## Tuning the volume per atom of MgZn5O6 (R3) by biaxial strain in the (10-10) plane

We look for the biaxial strain in the (10-10) plane that brings the volume per atom of MgZn5O6 (R3) to 11.851 Å³, to within 0.030 Å³, with rigid-ion Morse calculations run in LAMMPS. Calculations are limited to the settings -3, -1.5, 0, +1.5 and +3 %.

We start at 0 % and obtain 11.700 Å³.

So far the result is too low, and stretching a crystal usually gives it more volume. The search therefore moves to +1.5 % and obtains 11.845 Å³.

The result is close enough to 11.851 Å³, and the search ends here.